## Identifying a crystal with the target band gap among crystals that contain nitrogen

Candidates from 10 crystals that contain nitrogen are calculated one by one with PBEsol+SOC in GPAW until one has a band gap of 1.6 eV within 0.1 eV. All crystal structures were relaxed beforehand with LDA.

The table gives the known mean atomic mass of each candidate.

```
candidate	mean atomic mass (u)
HfVCN (R3m)	63.86
Al2GaSbN2 (P3m1)	45.58
GaIn2N3 (P-3m1)	56.90
HfNbCN (R3m)	74.35
YAlN2 (P-6m2)	35.98
GaAlN2 (P-6m2)	31.18
InAlN2 (P-6m2)	42.45
ScAlN2 (P-6m2)	24.99
HfTaCN (R3m)	96.36
ZrHfCN (R3m)	73.93
```

Among crystals that contain nitrogen, a higher mean atomic mass has mostly gone with a smaller band gap in earlier results. The choice is guided by this.

We start with HfVCN, whose band gap comes out as 0.0 eV.

The value falls short of the target, so ScAlN2, with a lower mean atomic mass of 24.99 u, comes next and gives 1.6 eV.

The search therefore ends here, with this crystal as the one sought.